# Finding the biaxial strain in the (0001) plane that gives Mg2Zn3CdO6 (P3m1) the wanted volume per atom

At what biaxial strain in the (0001) plane does the volume per atom of Mg2Zn3CdO6 (P3m1) come to 13.29 Å³ (within 0.02 Å³)? To find out, we ran PBE calculations in VASP. The available settings are 0, +1, +2 and +3 %, and no others can be run.

Our first run is at 0 %, with a result of 13.03 Å³. The value so far is too low. Since stretching a crystal usually gives it more volume, the next setting to try is +1 %, and it gives 13.16 Å³. A linear estimate based on the last two runs lands at about +2.0 %. The run at the nearest setting, +2 %, gives 13.28 Å³. The target of 13.29 Å³ is met within the tolerance, and the search ends here.